A search among oxygen vacancies for a given defect formation energy

To identify which of 12 oxygen vacancies has a defect formation energy of 6.6 eV, within 0.2 eV, candidates are calculated singly with PBEsol in VASP 6.6.1.

Values of maximum shift of a host atom for all candidates are available from previous calculations:

| candidate | crystal structure | defect | max. shift of a host atom (Å) |
|---|---|---|---|
| Ta2NbSbO10 | Cm | O vacancy (site 5 of 8), cell of 27 atoms | 2.48 |
| Al2Ga2SiO8 | C2/m | O vacancy (next to 2 Al and 1 Si), cell of 25 atoms | 0.09 |
| LiInO | P4/mmm | O vacancy, −1.5% biaxial strain in the (001) plane, cell of 23 atoms | 0.19 |
| Na3SbO3 | I-43m | O vacancy, cell of 27 atoms | 0.23 |
| KReO4 | I4_1/a | O vacancy, cell of 23 atoms | 0.35 |
| TiSi3O8 | Cmmm | O vacancy (site 3 of 3), cell of 23 atoms | 0.11 |
| SnSiO4 | Cmmm | O vacancy (3-fold site), +0.8% biaxial strain in the (001) plane, cell of 23 atoms | 0.23 |
| ZrHf2SnO8 | Pmmm | O vacancy (next to 2 Hf and 1 Zr), cell of 23 atoms | 0.09 |
| Mg2ZnO3 | P-3m1 | O vacancy (next to 3 Mg and 3 Zn), cell of 23 atoms | 0.14 |
| K2Sn2O3 | I2_13 | O vacancy, cell of 27 atoms | 0.29 |
| ZrO2 | C2/m | O vacancy (site 2 of 4), cell of 35 atoms | 0.14 |
| MgZn3O4 | Amm2 | O vacancy (next to 1 Mg and 3 Zn), cell of 31 atoms | 0.27 |

Among oxygen vacancies, those with a larger maximum shift of a host atom have mostly had a lower defect formation energy in earlier results, and the search uses this as a guide. First, the O vacancy in K2Sn2O3 is calculated. Its defect formation energy is 4.0 eV. The result is too low. The next candidate, the O vacancy in Al2Ga2SiO8, has a smaller maximum shift of a host atom (0.09 Å) and gives 6.7 eV. The search ends here, since this crystal meets the target within the tolerance.